Which of these 12 crystals of the CsCl type has a lattice parameter a of 3.149 Å, within 0.010 Å? The lattice parameter a is calculated with revTPSS in VASP, one candidate at a time.

The table below gives the known mean atomic mass of each candidate.

| candidate | mean atomic mass (u) |
|---|---|
| ZnAu | 131.2 |
| VRu | 76.0 |
| TiOs | 119.0 |
| PtSi | 111.6 |
| AlIr | 109.6 |
| AlRu | 64.0 |
| ZrOs | 140.7 |
| ZnAg | 86.6 |
| InRh | 108.9 |
| HfOs | 184.4 |
| AlCo | 43.0 |
| AlNi | 42.8 |

In earlier results for crystals of the CsCl type, the ones with a higher mean atomic mass have mostly had a larger lattice parameter a too. We use this to pick the next candidate.

We start with AlCo, which gives 2.822 Å. The result is below the target, so the next candidate should have a higher mean atomic mass. ZrOs, with 140.7 u, comes out at 3.253 Å. Going by a linear estimate through the last two results, the target needs a mean atomic mass of about 117.1 u. Next is TiOs, closest at 119.0 u, which gives 3.065 Å. Drawing a straight line through the last two points, the target should sit near a mean atomic mass of 128.7 u. ZnAu is nearest among those left, with 131.2 u, and comes out at 3.115 Å. We stopped here without finding a suitable crystal. Judging by the data collected and the rule that guided the choices, a mean atomic mass from 131.2 u to 140.7 u is what's needed. None of the candidates not yet computed sits in that window. The best we got was 3.115 Å, for ZnAu.